### How the biaxial strain in the (100) plane is chosen to give CuBSe2 (I-42d) a wanted volume per atom

In this example, the biaxial strain in the (100) plane is sought at which the volume per atom of CuBSe2 (I-42d) reaches 16.375 Å³, within 0.040 Å³. The question is answered by calculations with PET-OMat-S in UPET 0.3.1. Calculations can be run only at the following settings: -4.5, -3, -1.5 and 0 %.

At 0 %, the first run gives 17.224 Å³. The result obtained so far is too high. This can be corrected by using the fact that stretching a crystal usually gives it more volume. On that basis -3 % is chosen, giving 16.673 Å³. By a linear estimate through the last two points, about -4.6 % would be needed. The run is therefore made at -4.5 %, the nearest available setting, and gives 16.400 Å³. The required accuracy has been reached, and the search is finished with three runs.